The goal was to identify which of 9 films with (11-20) faces has an electron affinity of 1.024 eV to within 0.090 eV. For this purpose, the electron affinity was calculated with TASK in VASP 6.6.1, one candidate after another. The structures entering the calculations were taken from an earlier relaxation with HSE06.

The table below lists the band gap of each candidate, as known from earlier calculations.

<table>
<tr><th>candidate</th><th>crystal structure</th><th>film</th><th>band gap (eV)</th></tr>
<tr><td>GaSiO3(11-20)</td><td>P-31m</td><td>9.4 Å</td><td>4.97</td></tr>
<tr><td>AlCdAsSe(11-20)</td><td>R3m</td><td>8.2 Å</td><td>2.85</td></tr>
<tr><td>MgTe(11-20)</td><td>NiAs type</td><td>10.5 Å</td><td>2.94</td></tr>
<tr><td>MgZn2P2(11-20)</td><td>P-3m1</td><td>5.9 Å</td><td>1.58</td></tr>
<tr><td>SrGeTeO6(11-20)</td><td>P312</td><td>10.2 Å</td><td>3.20</td></tr>
<tr><td>MgSnPbSe3(11-20)</td><td>P3m1</td><td>6.2 Å</td><td>1.21</td></tr>
<tr><td>BaMg2As2(11-20)</td><td>P-3m1</td><td>13.4 Å</td><td>2.45</td></tr>
<tr><td>MgS(11-20)</td><td>wurtzite</td><td>14.1 Å</td><td>5.89</td></tr>
<tr><td>ZnAlAsSe(11-20)</td><td>R3m</td><td>6.0 Å</td><td>1.85</td></tr>
</table>

Since earlier results for films with (11-20) faces show that a smaller electron affinity is mostly found where the band gap is larger, the search was directed accordingly. The first candidate, MgTe(11-20), gives an electron affinity of 2.700 eV. This is above the target, so we turned to a crystal with a larger band gap, namely MgS(11-20) (5.89 eV), which gives 1.004 eV. The crystal thus meets the target of 1.024 eV within the tolerance and is the one the search was aimed at.